Looking among crystals of three elements for one with the wanted effective hole mass

Which of these 12 crystals of three elements has an effective hole mass of 2.7 mₑ, within 0.1 mₑ? To find out, I calculate the effective hole mass for one candidate at a time with LDA in ABINIT. These values were computed on structures that had already been relaxed with PBE. The table below lists the band gap for each candidate, taken from earlier calculations.

| candidate | structure | band gap (eV) |
|---|---|---|
| SrZn2N2 | P-3m1 | 0.429 |
| GaBP2 | R3m | 0.394 |
| TiSiO4 | Cmmm | 0.997 |
| NaBiO2 | R-3m | 0.928 |
| RbBiO2 | R-3m | 0.780 |
| Sc3InN4 | Cmmm | 0.699 |
| CaZn2N2 | P-3m1 | 0.634 |
| PbTiO3 | cubic perovskite | 1.628 |
| MgTlH3 | cubic perovskite | 0.691 |
| TiSiO4 | P-42_1m | 1.491 |
| WSO6 | R-3 | 1.897 |
| Si5SnC6 | P31m | 2.381 |

Earlier results for crystals of three elements show that those with a larger band gap mostly have a larger effective hole mass, so I used that to guide the choice. The first calculation, for NaBiO2, gave 2.5 mₑ. The value is too low, so the next choice was TiSiO4 (Cmmm), whose band gap is larger at 0.997 eV. It came out at 1.9 mₑ. The result for TiSiO4 (Cmmm) did not follow the rule of thumb and moved away from the target. The band gap is clearly not the only thing that matters, so I kept going. Since the result is below the target, I moved to a larger band gap and took TiSiO4 (P-42_1m) (1.491 eV), which gave 1.9 mₑ. Since the result is below the target, I moved to a larger band gap and took WSO6 (1.897 eV), which gave 2.8 mₑ. Since that is close enough to 2.7 mₑ, this crystal is the one the search was meant to find, and the search ends after four runs.